**Search for a target bulk modulus among crystals that contain mercury**

The bulk modulus of 11 crystals that contain mercury is calculated one candidate at a time, with SevenNet-l3i5+D3(BJ) in SevenNet 0.13.0, until one comes within 1.0 GPa of 45.4 GPa. The table below lists the volume per atom of each candidate as obtained in earlier calculations.

```
candidate           volume per atom (Å³)
HgBr (I4/mmm)                      30.72
MgCd2HgS4 (Cm)                     24.66
MgHgSe2 (P6_3mc)                   27.82
MgHgS2 (P3m1)                      24.10
Zn2Cd5HgSe8 (P3m1)                 27.35
MgZnHgTe3 (C222_1)                 32.05
Zn3HgTe4 (P3m1)                    29.90
HgCl (I4/mmm)                      28.03
HgSbAsO6 (P312)                    12.72
Mg2CdHg2S5 (I-4m2)                 24.33
Mg7HgSe2S6 (Cm)                    23.57
```

Among crystals that contain mercury, earlier calculations indicate that those with a larger volume per atom generally have a lower bulk modulus, and the selection was made on this basis. The first calculation, for HgBr, yields a bulk modulus of 19.7 GPa. This result is too low, so a crystal with a smaller volume per atom is taken next: MgCd2HgS4, with 24.66 Å³. It gives 55.5 GPa. The straight line through the two latest results indicates a volume per atom of about 26.37 Å³. Among those left, Zn2Cd5HgSe8, at 27.35 Å³, is nearest. It yields 51.3 GPa. The value exceeds the target. The next candidate therefore has a larger volume per atom: HgCl, at 28.03 Å³, which gives 18.1 GPa. Since the result is too low, MgHgSe2 is chosen next for its smaller volume per atom of 27.82 Å³. Its calculated value is 45.3 GPa. As the result lies within the tolerance, the search ended with this crystal.